The volume per atom of Ni2TeCS2 (P2_1) as a function of biaxial strain in the (001) plane

The question considered here is the biaxial strain in the (001) plane at which Ni2TeCS2 (P2_1) attains a volume per atom of 15.974 Å³, with a tolerance of 0.020 Å³. Calculations with PBE, carried out in VASP, are used to answer it. Calculations are available only at -1, -0.5, 0, +0.5 and +1 %.

Initially, a run is made at 0 %. It returns 15.886 Å³. So far the result is too low. It is known that stretching a crystal usually gives it more volume. The search therefore moves to +1 %, and the result there is 16.064 Å³. A linear estimate from the last two runs places the target at about +0.49 %. The run is made at +0.5 %, the nearest available setting, and gives 15.970 Å³. This result, 15.970 Å³ at +0.5 %, lies within the tolerance, and the search is concluded after three runs.